## A target volume per atom among crystals with the rock-salt structure

The aim is to find, among 9 crystals with the rock-salt structure, one whose volume per atom comes to 9.31 Å³, within 0.80 Å³. I ran optPBE-vdW in VASP for one candidate at a time. Here are the candidates with their mean atomic mass, which I had before the search.

| candidate | mean atomic mass (u) |
|---|---|
| NiO | 37.35 |
| CdO | 64.20 |
| InTe | 121.21 |
| LaTe | 133.25 |
| BaS | 84.70 |
| PbTe | 167.40 |
| PbSe | 143.09 |
| PbS | 119.63 |
| ScS | 38.51 |

The choice of candidates follows earlier results for crystals with the rock-salt structure: there, those whose mean atomic mass is higher mostly have a volume per atom that is larger as well.

1. I calculated ScS first. The result was 17.99 Å³.
2. The value lies above the target, so I went on to NiO, whose mean atomic mass is lower (37.35 u). It gave 9.38 Å³.

With this result within the tolerance, the search is over after two runs, and this is the crystal I was after.